Control of the c-axis product of resistivity and mean free path of TaNi2 (I4/mmm) by the pressure

At which pressure does the c-axis product of resistivity and mean free path of TaNi2 (I4/mmm) reach 15.273 ×10⁻¹⁶ Ω m², within 0.030 ×10⁻¹⁶ Ω m²? PBE calculations in Quantum ESPRESSO answer this. Calculations are available only at the following settings: 0, 3, 6 and 9 GPa.

The search begins at 0 GPa, with a result of 15.443 ×10⁻¹⁶ Ω m². A value that is too high at an extreme setting leaves one direction open. The search moves to 3 GPa, which gives 15.275 ×10⁻¹⁶ Ω m². The value falls inside the tolerance around the target, 15.273 ×10⁻¹⁶ Ω m², and the search ends.